Problem: which of 12 crystals of space group I-42d has an effective electron mass of 0.507 mₑ, to within 0.020 mₑ? We calculate the effective electron mass with GLLB-SC in GPAW 26.7.0, one candidate at a time. Keep in mind that the geometries come from a PBEsol relaxation carried out beforehand.

Earlier calculations give the minimum direct gap of each candidate, as listed in the table below.

```
candidate  minimum direct gap (eV)
LiPN2                         7.38
SiO2                         10.20
B2PN                          3.59
CuPN2                         4.12
MgSnN2                        2.44
LiGaTe2                       2.93
LiInTe2                       2.62
GaAgSe2                       1.04
GaAgTe2                       0.82
LiAlTe2                       3.95
MgGeN2                        4.54
NaPN2                         7.88
```

For crystals of space group I-42d, earlier results suggest a simple rule: a larger minimum direct gap usually means a larger effective electron mass. We let this rule steer the search.

We start with SiO2 and obtain 0.593 mₑ. That is too high, so the next candidate has a smaller minimum direct gap: NaPN2, with 7.88 eV. It gives 0.915 mₑ. The result for NaPN2 moved away from the target, against the rule of thumb. So the minimum direct gap is not all that counts, and we continue the search. With the value too high, the next choice is LiGaTe2, which has a smaller minimum direct gap of 2.93 eV and gives 0.515 mₑ. That makes it the crystal we set out to find.